The question addressed here is what biaxial strain in the (001) plane gives Ta2NbN3 (Cm) a strain normal to the plane of -0.62 %, to within 0.10 %. Each step is a calculation with PBEsol, carried out in VASP. The available settings are limited to -2, -1, +1 and +2 %.

Starting at -2 %, the value obtained is 1.20 %.

The current value is too high, and a crystal that is stretched in a plane usually gets thinner across it. The search therefore continued with -1 %, which produced 0.59 %.

Drawing a straight line through the last two results puts the target near +1.0 %. At +1 %, the nearest setting available, the value is -0.56 %.

This meets the target within the tolerance, and the search finished after three runs.